Calculations with rev-vdW-DF2 in VASP 6.6.1 are used to search 8 point defects in crystals that contain platinum for one whose change in volume per atom comes to −2.171 %, allowing a deviation of 0.300 %, with one candidate calculated at a time. Earlier calculations have already provided the distance to the site's neighbours for every candidate, and these values are collected below.

| candidate | crystal structure | defect | mean distance to neighbours (Å) |
|---|---|---|---|
| HfPt2SnSe8 | P2/m | Fe-doped, cell of 24 atoms | 2.4917 |
| TiPtSe2S2 | P-3m1 | Sc-doped, cell of 24 atoms | 2.5704 |
| PdPtSe2S2 | P-1 | 25% Br | 2.7380 |
| TiPtTe2Se2 | P-3m1 | Bi-doped, cell of 24 atoms | 2.9698 |
| CrPtSe4 | P-3m1 | Br-doped, cell of 24 atoms | 2.6111 |
| PtPBr | P3m1 | C-doped, cell of 27 atoms | 1.9788 |
| PtSn2Se2S4 | P-3m1 | P-doped, cell of 36 atoms | 2.6008 |
| NbPt2Se6 | P-3m1 | 25% Bi | 2.8660 |

Among point defects in crystals that contain platinum, a larger distance to the site's neighbours has mostly gone together with a larger change in volume per atom in earlier results, which provides a guide for the search. The first crystal calculated is PdPtSe2S2 with 25% Br, which gives 1.494 %. With the value too high, the next choice is Fe-doped HfPt2SnSe8, which has a smaller distance to the site's neighbours of 2.4917 Å and gives −2.168 %. The target is met by Fe-doped HfPt2SnSe8, whose value of −2.168 % was reached after two runs.